**A search over the biaxial strain in the (0001) plane for a target volume per atom in LuAuGe (P6_3mc)**

The aim is a volume per atom of 20.8 Å³ for LuAuGe (P6_3mc), within 0.1 Å³, by changing the biaxial strain in the (0001) plane. Each setting was calculated with r2SCAN, using the unnamed code. One thing to be aware of is that the setting cannot be varied freely. Runs are possible at 0, +1.5, +3 and +4.5 % and at no other values.

I started at 0 %, which gives 19.9 Å³. The current result is too low, and stretching a crystal usually gives it more volume. Putting those two together, the next setting to try was +1.5 %. It gave 20.3 Å³. A straight line through the last two runs reaches the target at about +3.4 %. The nearest setting available is +3 %, which gives 20.7 Å³. This result is within the tolerance, which ends the search.